Tuning the in-plane stress of In6As5P (P3m1) through the biaxial strain in the (0001) plane

To find the biaxial strain in the (0001) plane at which In6As5P (P3m1) attains an in-plane stress of 0.9 GPa, within 0.2 GPa, we performed a series of GFN1-xTB calculations with tblite. Since runs are possible only at -2.4, -1.2, +1.2 and +2.4 %, the answer is restricted to these values.

Starting at -2.4 %, we obtain -2.1 GPa.

It is known that more stretching needs more tensile stress. As the current result was too low, this pointed to +1.2 % as the next setting, and the run there gave 1.0 GPa. The result is thus within the tolerance, and the search concluded after two runs in total.